The question is at which strain along [11-20] under uniaxial stress the minimum direct gap of ZnCdTe2 (P3m1) reaches 1.044 eV, to within 0.008 eV. We answer it by calculation with r2SCAN in GPAW 26.7.0. The geometry of each crystal comes from an earlier relaxation with PBE. We should keep in mind that runs can only be made at the following settings: -3, -2, -1 and 0 %.

The first run, at 0 %, gives 1.124 eV. With the first run at one end of the range and its value too high, there is only one direction left to search. -1 % comes next and yields 1.097 eV. A straight line through the last two runs reaches the target at about -3.0 %. The nearest available setting is -3 %, and it gives 1.024 eV. If we draw a straight line through the last two points, it meets the target near -2.5 %. We take -2 %, the closest setting we have, and obtain 1.063 eV. Between the neighbouring settings -3 % and -2 % the result passes the target of 1.044 eV, yet neither run falls within the tolerance. The best we have is -2 %, which gives 1.063 eV. If we interpolate linearly, the target corresponds to about -2.5 %.

The following table gathers the runs from the preceding steps, kept in their original order.

```
strain (%)  minimum direct gap (eV)
0                             1.124
-1                            1.097
-3                            1.024
-2                            1.063
```